Tuning the lattice parameter a of CoPtO2 (R-3m) by changing the share of O replaced by N

Using PET-OMat-S in UPET 0.3.1, we will search for the share of O replaced by N at which the lattice parameter a of CoPtO2 (R-3m) comes to 2.8330 Å, allowing a deviation of 0.0006 Å. You cannot pick any value you like here. Runs are possible at 0, 7.14, 12.5 and 25 %, and at no other settings.

Starting at 12.5 %, the result is 2.8416 Å. Too high so far. One run is not enough to tell the direction, so the next calculation is at 25 %, giving 2.8330 Å. This result is close enough to the target of 2.8330 Å, and the search stops here after two runs.